Calculations with PBE in the unnamed code were used to find the thickness of a film with (110) faces at which the mean nearest-neighbour distance of NbP (I4_1md) is 2.464 Å, within 0.002 Å. The setting can only take the values 3.5, 7.1, 10.6 and 14.2 Å.

Starting at 7.1 Å gives 2.467 Å.

That is too high, and one run does not show which direction helps, so I ran 3.5 Å as well: 2.463 Å.

That is within the tolerance of the target, so the search stops here after two runs.